At which pressure does the mean nearest-neighbour distance of SnPbB12 (P4/mmm) reach 1.85 Å, within 0.01 Å? Calculations with PBE in GPAW 26.7.0 answer this. Values are available at 0, 3, 6 and 12 GPa. Other settings have no entries.

We start at 0 GPa. This gives 1.91 Å. Because pressure usually brings the atoms closer together, a value that is too high calls for a move to 3 GPa. The run with 3 GPa gives 1.89 Å. The last step helped, but not enough. Next is 6 GPa. It gives 1.88 Å. Drawing a straight line through the last two results puts the target near 15.0 GPa. The closest setting we can use is 12 GPa. The result is 1.85 Å. This is within the tolerance. The search ends here.